## The longitudinal speed of sound of crystals of space group Fm-3m: finding a suitable crystal

The problem is to find which of 11 crystals of space group Fm-3m has a longitudinal speed of sound of 1.7 km/s, within 0.2 km/s. The longitudinal speed of sound is calculated with PET-MAD-S 1.6 in UPET 0.3.1, for one candidate at a time. Earlier calculations provide the mean nearest-neighbour distance for every candidate. These values are collected below.

```
candidate	mean nearest-neighbour distance (Å)
Ba2SrSO6	2.004
Cs2NaLaCl6	2.960
Cs2SeBrF6	2.302
AlIr7	2.712
Cs2NaYCl6	2.876
Ta3Mo	2.827
Cs2LiLaCl6	2.845
CaSiF6	1.762
Cs2NaScCl6	2.763
Ti6AlInC2	2.273
Cs2SnI6	3.166
```

Among crystals of space group Fm-3m, a larger mean nearest-neighbour distance has mostly gone together with a lower longitudinal speed of sound in earlier results. We use this tendency to choose among the candidates. The first calculation, for Cs2LiLaCl6, yields a longitudinal speed of sound of 3.3 km/s. The value lies above the target, which points to a crystal with a larger mean nearest-neighbour distance. For Cs2SnI6, with 3.166 Å, the result is 1.8 km/s. The value is within the tolerance of the target, and this crystal is the one sought.